Which strain along [111] under uniaxial stress gives InP (zinc blende) a transverse strain of -0.218 %, within 0.040 %? This is determined with LAK in VASP. The available settings are limited to -2, -1, +1 and +2 %.

First run at +2 %: -0.398 %. The value so far is too low. Since a crystal that is stretched in one direction usually shrinks across it, the next run uses -1 %, which gives 0.208 %.

The last two runs, joined by a straight line, put the target at about +1.1 %. The run at +1 %, nearest available, gives -0.196 %. That is close enough to the target, so the search stops here.